The aim is to identify, among 12 single layers, one with an ionisation energy of 7.76 eV within 0.09 eV, and to this end the candidates are calculated one at a time with PBE0@PBE in GPAW 26.7.0. Structural relaxation had been performed earlier with PBEsol, and the resulting crystal structures were used as they were.

The band gap of each candidate, known from earlier calculations, is listed in the following table.

| candidate | band gap (eV) |
|---|---|
| WMoS4 | 3.09 |
| WO2 | 2.85 |
| YCl3 | 7.54 |
| CaHI | 5.79 |
| Si3Ge2SnP6 | 2.99 |
| GaIn5Te5Se | 2.52 |
| SrIF | 6.46 |
| GaIn3Se4 | 3.17 |
| TaNbSe2S2I4 | 2.91 |
| Sb2Se3 | 1.86 |
| ZrHfSe4 | 1.79 |
| BaIF | 6.15 |

The choice of candidates is guided by earlier results for single layers, in which the ionisation energy is mostly higher where the band gap is larger.

The first crystal calculated is TaNbSe2S2I4, which gives 5.78 eV.

The result is too low, so a candidate with a larger band gap is needed, and SrIF, at 6.46 eV, gives 7.78 eV.

This crystal thus meets the target of 7.76 eV, which concludes the search.